The target is a substitution energy of 0.993 eV within 0.070 eV. Candidates are 11 bismuth-doped crystals that contain tin, calculated successively with PBE in GPAW.

The distance to the site's neighbours of each candidate is known from earlier calculations, as listed below.

| candidate | crystal structure | defect | mean distance to neighbours (Å) |
|---|---|---|---|
| HfSnO4 | Cmmm | Bi-doped, +1.6% biaxial strain in the (100) plane, cell of 24 atoms | 2.24 |
| SiSn | P3m1 | Bi-doped, cell of 24 atoms | 2.75 |
| SnSe2 | I4_1/amd | Bi-doped, cell of 24 atoms | 2.90 |
| SiGe2Sn3 | P3m1 | Bi-doped, cell of 24 atoms | 2.85 |
| Si8GeSn | R3m | Bi-doped, cell of 40 atoms | 2.66 |
| Si2Ge5Sn | P3m1 | Bi-doped, cell of 32 atoms | 2.71 |
| GeSn | P3m1 | Bi-doped, cell of 24 atoms | 2.85 |
| Ge2SnTe3 | Cm | Bi-doped, cell of 24 atoms | 3.21 |
| Co3Sn2S2 | R-3m | Bi-doped, cell of 28 atoms | 2.74 |
| Si4SnC5 | P3m1 | Bi-doped, cell of 40 atoms | 2.25 |
| SiGe2Sn | P3m1 | Bi-doped, cell of 32 atoms | 2.74 |

Earlier results show that bismuth-doped crystals that contain tin with a larger distance to the site's neighbours mostly have a lower substitution energy. The selection follows this trend.

First, Bi-doped GeSn is calculated: 0.249 eV. This is too low, so a crystal with a smaller distance to the site's neighbours follows: Bi-doped Si8GeSn (2.66 Å), giving 1.036 eV. This crystal fulfils the requirement, and the search is complete after two runs.